For Si6GeC5 (P31m), the uniaxial stress depends on the strain along [11-20] under uniaxial stress. Runs with r2SCAN in VASP find the strain along [11-20] under uniaxial stress that gives 6.08 GPa, within 1.00 GPa. The available settings are -3, -1.5, +1.5 and +3 %. No other setting can be run.

The first run, at +3 %, gives 11.46 GPa.

The value is too high. We know that more stretching needs more tensile stress. So we move to -1.5 %. The result is -6.16 GPa.

A linear estimate from the last two runs gives about +1.6 %. The run is made at +1.5 %, the nearest setting. Result: 5.89 GPa.

This is within the tolerance. The search ends.